**Finding the right thickness of a film with (11-20) faces for a target minimum direct gap in Mg3HgSeS3 (P3m1)**

My question here is simple: what thickness of a film with (11-20) faces brings the minimum direct gap of Mg3HgSeS3 (P3m1) to 2.021 eV, give or take 0.030 eV? To find out, I ran PBE calculations in the unnamed plane-wave code. I could only run the calculations at 4.1, 6.2, 8.3 and 10.3 Å, so the answer has to come from those settings.

I began with 10.3 Å, which gives 1.842 eV. Because I had started at an extreme setting and fallen short, there was only one direction left to go. I moved to 6.2 Å and obtained 2.106 eV. Since 6.2 Å and 10.3 Å bracket the target, the next run is at 8.3 Å, in between. It gives 2.038 eV. That is close enough to the target of 2.021 eV, so the search ends after three runs.